Which of 9 point defects in crystals that contain silicon has a change in volume per atom of 4.892 %, within 0.400 %? The change in volume per atom is calculated for one candidate at a time with optB88-vdW in SIESTA 5.4.2. The table below lists the distance to the site's neighbours of each candidate, taken from earlier calculations.

```
candidate	crystal structure	defect	mean distance to neighbours (Å)
TaSiC2	P3m1	11.1% B	1.80
SiO2	C2/c	Ge-doped, cell of 24 atoms	1.76
CoNi3Si8	Cmmm	Ag-doped, cell of 24 atoms	2.56
SiGe	R3m	25% C	2.21
Si6GeC5	P31m	16.7% Bi	2.47
SiGe2Sn	R3m	25% B	2.25
SiGe3O8	Cmmm	Al-doped, cell of 24 atoms	1.91
Zr3SiO8	Cmmm	Bi-doped, cell of 24 atoms	2.28
CdSiP2	I-42d	Fe-doped, cell of 40 atoms	2.37
```

In earlier results for point defects in crystals that contain silicon, those with a larger distance to the site's neighbours were mostly the ones with a larger change in volume per atom. This is used to pick the next candidate.

For Al-doped SiGe3O8, the first candidate, the result is -0.669 %. This is too low, so a crystal with a larger distance to the site's neighbours comes next: SiGe with 25% C, whose distance to the site's neighbours is 2.21 Å. It gives -13.224 %. Against the rule of thumb, SiGe with 25% C moved the result away from the target. Clearly the distance to the site's neighbours is not the only factor, and the search goes on. With the value below the target, Ag-doped CoNi3Si8 is tried next for its larger distance to the site's neighbours of 2.56 Å. The result is 4.979 %. Since the result falls within the tolerance of the target, this crystal is the answer and the search ends.